We want to find the pressure that brings the bulk modulus of K (bcc) to 21.9 GPa, give or take 0.9 GPa, using PBE in Quantum ESPRESSO 7.5. Runs can be done at 0, 2, 4 and 6 GPa, but not at any setting in between or beyond.

The search begins at 0 GPa, with a result of 4.0 GPa. The value from the first run, taken at one end of the settings, is too low. Settings on one side are all that is left to try. Next comes 2 GPa, giving 10.6 GPa. Drawing a straight line through the last two points puts the target near 5.4 GPa, so we run at 6 GPa, the closest setting available, and get 21.7 GPa. This lies within the tolerance, and we stop here after three runs.